At what pressure does the lattice parameter c of YNi2Si2 (I4/mmm) reach 9.522 Å, within 0.007 Å? We answer this with calculations using MACE-MPA-0 in MACE 0.3.16. Only the following settings are available for runs: 0, 2, 4, 6 and 8 GPa.

Starting at 4 GPa, we find 9.595 Å. Here pressure usually shortens the lattice parameters. With the value so far too high, that places the next run at 6 GPa, and the result there is 9.559 Å. Drawing a straight line through the last two results, we expect the target near 8.1 GPa. We run at 8 GPa, the closest setting available, and obtain 9.526 Å. This is within the tolerance, so 8 GPa is our answer, with a value of 9.526 Å after three runs.